The aim here is a maximum zone-centre vibration frequency of 277.3 cm⁻¹ for Zn4Se3S (P-43m), accurate to 1.0 cm⁻¹, and the setting to vary is the share of Se replaced by Te. All runs use PBEsol in VASP. We should keep in mind that runs can only be made at the following settings: 0, 33.3, 66.7 and 100 %.

At 0 %, the starting point, the result is 287.0 cm⁻¹. With the first run at one end of the range and its value too high, there is only one direction left to search. 66.7 % comes next and yields 268.6 cm⁻¹.

A straight line through the last two runs reaches the target at about 35 %. The nearest available setting is 33.3 %, and it gives 276.8 cm⁻¹. This is within the tolerance, and the search is complete after three runs.